Finding a crystal with a chosen longitudinal speed of sound among crystals with the antifluorite structure

The question: which of 12 crystals with the antifluorite structure has a longitudinal speed of sound of 5.808 km/s, within 0.200 km/s? The longitudinal speed of sound is calculated with PET-OMat-S in UPET 0.3.1, one candidate at a time.

For each candidate, the mean atomic mass is already known:

```
candidate  mean atomic mass (u)
Mg2Sn                      55.8
Mg2Ge                      40.4
Mg2Si                      25.6
Al2Cu                      39.2
Al2Pt                      83.0
Ca2Ge                      50.9
Mg2Pb                      85.3
Ga2Au                     112.1
Cd2Pt                     140.0
Fe2Ni                      56.8
Al2Ru                      51.7
Co2P                       49.6
```

Earlier results for crystals with the antifluorite structure show a trend. Those with a higher mean atomic mass mostly have a lower longitudinal speed of sound. We use this to guide the choice.

1. The search begins with Mg2Pb, which gives 3.391 km/s.
2. The result is too low. Al2Cu has a lower mean atomic mass, namely 39.2 u. It comes out at 6.109 km/s.
3. Drawing a straight line through the last two results gives about 44.3 u for the mean atomic mass. Of those left, Mg2Ge (40.4 u) is nearest: 5.730 km/s.

This is the crystal we were looking for. Its result matches the target, 5.808 km/s.